Calculations with PET-OMat-S in UPET 0.3.1 are used to determine the biaxial strain in the (0001) plane at which the density of ZrTiNb2N4 (R3m) equals 7.08 g/cm³, within 0.01 g/cm³. Runs can be performed at -2, -1, 0, +1 and +2 %, and at no other setting.

Starting at 0 %, the calculation returns 7.21 g/cm³.

It is known that stretching a crystal usually lowers its density. As the value was too high, the search moved to +2 %, and the result was 7.08 g/cm³. The result agrees with the target of 7.08 g/cm³ within the tolerance, so no further runs were made.